# Identification of a crystal with a specified Debye temperature among crystals of three elements

The aim is to identify which of 12 crystals of three elements has a Debye temperature of 382.00 K within 20.00 K. Candidates are calculated one after another with PET-MAD-S 1.6 in UPET. Values of mean nearest-neighbour distance from earlier calculations are given for each candidate in the following table.

```
candidate     structure  mean nearest-neighbour distance (Å)
Si2Ge3Sn           P3m1                                2.435
LaAl8Cu4         I4/mmm                                2.638
ZnCdTe2          Pmc2_1                                2.696
Si5PbN8              Pm                                1.759
BiSbO4             Cmmm                                2.050
PtIrSi2          Pmn2_1                                2.401
ZnGeAs2           I-42d                                2.448
PtRhMo6          P4/mmm                                2.775
Si5PbC6              Cm                                1.909
SiGe6Sn5           P31m                                2.550
AlCuRu     half-Heusler                                2.436
HfTi2N3          I4/mmm                                2.103
```

For crystals of three elements, it is known from earlier results that a larger mean nearest-neighbour distance is mostly accompanied by a lower Debye temperature. This trend is used to select the next candidate.

A first calculation is made for AlCuRu, yielding 130.87 K. This result is below the target, so a crystal with a smaller mean nearest-neighbour distance is taken next: BiSbO4, whose mean nearest-neighbour distance is 2.050 Å. It gives 372.76 K. The target is thereby met within the tolerance, and this crystal is taken as the one looked for.